From 8 crystals that contain lead, a crystal is to be identified whose minimum direct gap is 1.428 eV, within 0.040 eV. The minimum direct gap is obtained one candidate at a time from rVV10 calculations in the unnamed code.

Earlier calculations provide the formation energy for every candidate, as shown below.

```
candidate   structure  formation energy (eV/atom)
YPbAsI2         P-6m2                     -0.6495
PbAs2Te2O2       R-3m                     -0.4445
Pb4Te2SeS          Pm                     -0.4706
ZnPbS2         P6_3mc                     -0.6814
ZnPbTe2          P3m1                     -0.2564
LaTaPb2O6        Pmm2                     -2.4127
SnPbO2             Cm                     -1.2698
MgPbSe2          P3m1                     -0.7613
```

Among crystals that contain lead, the minimum direct gap has in earlier results mostly fallen as the formation energy rises, and the search is guided accordingly.

1. The first candidate is PbAs2Te2O2, whose minimum direct gap comes out as 0.536 eV.
2. The value is too low. Taking SnPbO2 next, whose formation energy is -1.2698 eV/atom and thus lower, gives 1.498 eV.
3. To lower the result, the search moves to a higher formation energy: MgPbSe2, with -0.7613 eV/atom, gives 1.424 eV.

This crystal therefore satisfies the condition, and the search ends after three runs.